Which of 9 crystals with the rutile structure has a minimum direct gap of 4.9 eV, to within 0.2 eV? We calculate the minimum direct gap with LDA in FLEUR, one candidate at a time. Before these calculations, the structures were relaxed using r2SCAN, which is not the method used for the values here.

The candidates and their known mean atomic masses are as follows.

| candidate | mean atomic mass (u) |
|---|---|
| CaF2 | 26 |
| SiO2 | 20 |
| MgH2 | 9 |
| MgF2 | 21 |
| PbCl2 | 93 |
| CaCl2 | 37 |
| MgCl2 | 32 |
| CdCl2 | 61 |
| GeO2 | 35 |

We choose with a rule drawn from earlier results for crystals with the rutile structure: a higher mean atomic mass mostly means a smaller minimum direct gap.

The search begins with SiO2, which gives 5.5 eV. The value exceeds the target, so we turn to a crystal with a higher mean atomic mass. For CaF2, at 26 u, the result is 6.5 eV. Here the rule of thumb fails, since CaF2 moves the result away from the target. We bear in mind that the mean atomic mass is not all that counts and continue. To bring the value down, we pick CaCl2, whose mean atomic mass of 37 u is higher. This yields 5.0 eV. That matches 4.9 eV within the tolerance, so this crystal is the one sought, found after three runs.